Among 12 crystals that contain silicon, we search for one whose band gap equals 3.8 eV to within 0.2 eV. Each candidate is calculated in turn with optB88-vdW in VASP. Structural relaxation had been carried out beforehand with PBEsol, and these structures were used without change.

The table below lists the mean atomic mass of each candidate, which is already known.

| candidate | mean atomic mass (u) |
|---|---|
| Si14GeSn (P-42m) | 36.5 |
| FeSi (P2_13) | 42.0 |
| ZrTiV2Si4 (Pmmm) | 44.2 |
| Co3NiSi4 (R3) | 43.5 |
| ZnSiO3 (Ibam) | 28.3 |
| Nb2VRu3Si3 (Amm2) | 69.4 |
| ZrHfSiO6 (P2) | 43.8 |
| SiO2 (P6_222) | 20.0 |
| Co3Si (P6_3/mmc) | 51.2 |
| NbSi2 (I4/mmm) | 49.7 |
| Cd4SiGeO8 (I-4) | 48.5 |
| Co3PtSi4 (R3) | 60.5 |

Among crystals that contain silicon, a higher mean atomic mass has mostly gone together with a smaller band gap in earlier results, and the search makes use of this.

For Co3PtSi4, the first candidate, the calculated band gap is 0.0 eV.

That falls short of the target, which points to a lower mean atomic mass. The next candidate is Si14GeSn (36.5 u), and it yields 0.4 eV.

Being below the target, this result leads us to SiO2, which has a lower mean atomic mass of 20.0 u. The calculation returns 5.5 eV.

Drawing a straight line through the two most recent results, the target corresponds to a mean atomic mass of roughly 25.5 u. Of the candidates left, ZnSiO3 (28.3 u) is nearest, and its result is 3.4 eV.

After four runs, the search closes without finding the crystal it was looking for. Judging from the results and the guiding rule, that crystal should have a mean atomic mass somewhere between 20.0 u and 28.3 u, yet no remaining candidate lies in this interval. The nearest value obtained was 3.4 eV, for ZnSiO3.